# Search among crystals of the CsCl type that contain cobalt for a set maximum zone-centre phonon frequency without LO shift

This entry records a search among 8 crystals of the CsCl type that contain cobalt for one with a maximum zone-centre phonon frequency without LO shift of 135 cm⁻¹, within 6 cm⁻¹. Candidates are calculated one after another with MACE-MPA-0, using MACE.

The bulk modulus of each candidate, known from earlier calculations, is listed below.

| candidate | bulk modulus (GPa) |
|---|---|
| AlCo | 189.56 |
| TiCo | 162.64 |
| BeCo | 169.77 |
| FeCo | 212.23 |
| MnCo | 179.56 |
| HfCo | 145.31 |
| CoSi | 263.53 |
| GaCo | 177.84 |

In earlier results for crystals of the CsCl type that contain cobalt, those with a higher bulk modulus have mostly had a higher maximum zone-centre phonon frequency without LO shift. This trend, which holds for crystals of the CsCl type that contain cobalt, is used to guide the choice. First, BeCo is calculated: 447 cm⁻¹. Since this lies above the target, the next candidate is HfCo, with a lower bulk modulus of 145.31 GPa. It gives 132 cm⁻¹. With this result the crystal sought has been found, and the search ends.